Calculations with rev-vdW-DF2 in VASP 6.6.1 are used to find the pressure at which the density of SnGeSiC (P3m1) equals 5.28 g/cm³ within 0.01 g/cm³. Only the settings 0, 1, 2 and 3 GPa are available for calculation, and no values in between can be run.

A first run at 3 GPa yields 5.42 g/cm³. It is known that pressure raises the density. Because the current value is too high, the next run used 2 GPa and obtained 5.35 g/cm³.

By a straight line through the last two runs, the target lies at about 1.0 GPa. Taking the nearest setting, 1 GPa, the result is 5.28 g/cm³. This is within the tolerance. The search is complete after three runs.